At which thickness of a film with (110) faces does the ionisation energy of ScN (rock salt) come to 3.49 eV, within 0.01 eV? Calculations with PBE in VASP 6.6.1 answer this. Only the settings 6.4, 9.6, 12.8 and 16 Å are available for this search.

The initial setting is 12.8 Å, and the result is 3.32 eV.
The result lies below the target. A second run at 16 Å shows the direction and gives 3.30 eV.
That step led away from the target, so the search turns to 9.6 Å and obtains 3.40 eV.
Continuing the same way, the search tries 6.4 Å, which yields 3.50 eV.
This lies within the tolerance, so the search stops here.